Among 12 crystals that contain zirconium, one with a shear modulus of 58 GPa (tolerance 5 GPa) is sought. The shear modulus is calculated candidate by candidate using PET-OMat-S in UPET 0.3.1.

The formation energy of each candidate, known from earlier calculations, is listed below.

```json
[
  {"candidate": "Zr7HfS4", "structure": "Cm", "formation energy (eV/atom)": -1.069},
  {"candidate": "Zr6GaSn", "structure": "P-6m2", "formation energy (eV/atom)": -0.324},
  {"candidate": "Zr3Hf", "structure": "Cu3Au type", "formation energy (eV/atom)": 0.046},
  {"candidate": "ZrHfTi4V2Si8", "structure": "Cmmm", "formation energy (eV/atom)": -0.433},
  {"candidate": "Zr5TiN6", "structure": "C2/m", "formation energy (eV/atom)": -1.782},
  {"candidate": "Zr3HfNb2C3N3", "structure": "Pm", "formation energy (eV/atom)": -1.260},
  {"candidate": "SrZrAl8", "structure": "C2/m", "formation energy (eV/atom)": -0.143},
  {"candidate": "ZrHf2B2C", "structure": "P3m1", "formation energy (eV/atom)": -0.597},
  {"candidate": "ZrHfN2", "structure": "P4/mmm", "formation energy (eV/atom)": -1.809},
  {"candidate": "ZrHfTi2Si4", "structure": "Pm", "formation energy (eV/atom)": -0.812},
  {"candidate": "ZrHfNi2Si4", "structure": "Pm", "formation energy (eV/atom)": -0.584},
  {"candidate": "ZrHf2CN2", "structure": "P3m1", "formation energy (eV/atom)": -1.577}
]
```

In earlier results for crystals that contain zirconium, those with a higher formation energy have mostly had a lower shear modulus. This trend, which holds for crystals that contain zirconium, is used to guide the choice.

1. The search starts with SrZrAl8, which gives 28 GPa.
2. As the result is too low, the search moves to a lower formation energy, choosing ZrHfNi2Si4 (−0.584 eV/atom). This gives 59 GPa.

With this result the crystal sought has been found, and the search ends.